Calculations with PET-OMAD-S+D3(BJ) in UPET are used to find the biaxial strain in the (100) plane at which Cs2Pb2Br3Cl3 (Cm) has a mean nearest-neighbour distance of 2.9906 Å, within 0.0010 Å. The set of permitted settings is limited to -1.6, -0.8, 0, +0.8 and +1.6 %.

The search starts at 0 %, where the result is 2.9951 Å.

The current value is too high. Since stretching a crystal usually moves its atoms apart, the next run uses -1.6 %, which gives 2.9855 Å.

The linear estimate from the last two runs is about -0.75 %. The run at -0.8 %, the closest available setting, gives 2.9910 Å.

The target of 2.9906 Å is met within the tolerance after three runs.